### Finding a crystal with a given volume per atom among crystals that contain iodine

Among 14 crystals that contain iodine, one with a volume per atom of 36.614 Å³, within 0.600 Å³, was to be found. Candidates were calculated one at a time with r2SCAN+D3(BJ) in GPAW 26.7.0. The following table lists the mean atomic mass of each candidate, as already known:

```
candidate        mean atomic mass (u)
AsSI (Pnma)                        78
AuI (P4_2/ncm)                    162
SbSI (Pnma)                        94
BaI2 (Pnma)                       130
HgI (wurtzite)                    164
BiI (rock salt)                   168
AsI3 (P6_3)                       114
ZrTiI8 (C2)                       115
Hg2ICl (I4mm)                     141
CuI (P3m1)                         95
CuI (rock salt)                    95
TiSiP2I2 (Pm)                      65
BeI2 (Ibam)                        88
NaAg3I4 (P-43m)                   107
```

Among crystals that contain iodine, earlier results indicate that the volume per atom is mostly larger where the mean atomic mass is higher. This served as a guide in the search. The first calculation was done for ZrTiI8 and gave a volume per atom of 39.325 Å³. To bring the result down, CuI (P3m1) was taken next, as its mean atomic mass of 95 u is lower. It gave 26.424 Å³. A straight line through the last two results puts the target at a mean atomic mass of about 111 u. Of the candidates left, AsI3 comes nearest (114 u), and it gave 41.174 Å³. A linear estimate from the last two results places the target at a mean atomic mass of about 108 u. The nearest remaining candidate is NaAg3I4, at 107 u, which gave 36.898 Å³. This crystal is therefore the one that was looked for, and the search was ended there.